The lattice parameter c of ZnHgS2 (P3m1) is to be brought to 19.75 Å, within 0.01 Å, by adjusting the pressure. Each run is an r2SCAN calculation in the unnamed plane-wave code. The settings open to calculation are restricted to 0, 1, 2 and 3 GPa.

A first run at 0 GPa gives 19.88 Å.

The value so far is too high. Since pressure usually shortens the lattice parameters, the next setting is 1 GPa, which gives 19.81 Å.

From the last two runs, a linear estimate puts the target at about 1.9 GPa. At 2 GPa, the nearest setting to this, the result is 19.75 Å.

This falls within the tolerance of the target, so the search ends.